# How the strain along [110] under uniaxial stress sets the uniaxial stress of Li3PS4 (I-42m)

For Li3PS4 (I-42m), we look for the strain along [110] under uniaxial stress that brings the uniaxial stress to -0.311 GPa, allowing a tolerance of 0.050 GPa. Each run is a PBEsol calculation in the unnamed plane-wave code. Only the following settings can be computed: -2, -1, +1 and +2 %.

A first run at +2 % gives a value of 0.494 GPa. The result is too high. Physics helps with the next choice here: more stretching needs more tensile stress. Following this, we move to +1 %, which gives 0.260 GPa. A linear estimate from the last two runs points to about -1.4 %. The nearest setting we can use is -1 %, and it gives -0.282 GPa. This value is close enough to the target, so the search is finished.